## Locating the strain along [0001] under uniaxial stress that sets the minimum direct gap of SiO2 (P6_222)

The question was at which strain along [0001] under uniaxial stress the minimum direct gap of SiO2 (P6_222) comes to 9.952 eV, within 0.009 eV. We answered it with GLLB-SC calculations in GPAW. The calculations used structures that had previously been relaxed with r2SCAN. The calculations are limited to -1.6, -0.8, 0, +0.8 and +1.6 %.

The first run, at 0 %, gave 9.982 eV. Since one run alone gives no direction and the value was too high, a second run followed at +1.6 %. It yielded 9.882 eV. From the last two runs, a linear estimate puts the target at about +0.48 %. The run at the nearest setting, +0.8 %, yielded 9.935 eV. The search ends without a suitable setting. The neighbouring settings 0 % and +0.8 % bracket the target of 9.952 eV. Both results lie outside the tolerance. The nearer result is 9.935 eV, obtained at +0.8 %. Linear interpolation places the target at about +0.51 %.